Using the biaxial strain in the (0001) plane to reach a target minimum direct gap for MgZnO2 (P-6m2)

Here we want to know what biaxial strain in the (0001) plane brings the minimum direct gap of MgZnO2 (P-6m2) to 2.89 eV, within a tolerance of 0.01 eV. Each step is a calculation with PBEsol+U using VASP 6.6.1. Before you choose, check which settings are available. The calculations exist only for -3, -2, -1 and 0 %.

As a first run, we take 0 %. This gives 2.79 eV. Because we started at an extreme setting and the result was too low, there is only one direction left to go. Next comes -2 %, which gives 2.85 eV. Using a straight line through the two latest results, the estimate is about -3.3 %. The closest setting we can use is -3 %, and it yields 2.89 eV. This result is close enough to the target of 2.89 eV, and the search stops here after three runs.